This search varies the pressure for YAlO3 (R32). The target volume per atom is 10.91 Å³, within 0.02 Å³. Each run is a calculation with r2SCAN in the unnamed plane-wave code. Calculations can be done at 0, 2, 4, 6 and 8 GPa and at no other setting.

Run 1 is at 0 GPa. It gives 11.37 Å³. Result so far: too high. From physics, pressure lowers the volume per atom. The search therefore continues with 2 GPa, which gives 11.25 Å³.

A linear estimate from the last two runs gives about 7.7 GPa. The run is made at 8 GPa, the nearest setting. Result: 10.92 Å³. The target 10.91 Å³ is met within the tolerance. The search ends here.